Search over pressure for AlIn2As2P (Cm). Target band gap: 1.177 eV ± 0.030 eV. Method MS2, program GPAW 26.7.0. The crystal structures used here had been relaxed with PBE. Only 0, 2, 4 and 8 GPa are open for calculation.

The first calculation, at 0 GPa, returns 0.895 eV. Run one sat at the edge of the available settings and came out too low. With one side left to search, 4 GPa is next. Result: 1.236 eV. Target bracketed by 0 GPa and 4 GPa. At 2 GPa, in between, the result is 1.077 eV. Result of the search: no setting fits. The neighbours 2 GPa and 4 GPa bracket 1.177 eV, but both lie outside the tolerance. Closest is 4 GPa with 1.236 eV. A straight line through both results crosses 1.177 eV at roughly 3.3 GPa.